The question is which pressure gives GaSe (P6_3/mmc) a density of 5.22 g/cm³, within 0.01 g/cm³. It was answered by calculations with PBE+D3(BJ) in VASP 6.6.1. Calculations are available only at the following settings: 0, 0.5, 1 and 1.5 GPa.

The first run, at 1 GPa, gives 5.19 g/cm³. The value so far is too low. Since pressure raises the density, the next setting to try is 1.5 GPa, which gives 5.26 g/cm³. The search ends without a match. Settings 1 GPa and 1.5 GPa sit next to each other and bracket the target of 5.22 g/cm³, yet both miss it by more than the tolerance. Of the two, 1 GPa comes closest at 5.19 g/cm³, and linear interpolation puts the target at roughly 1.21 GPa.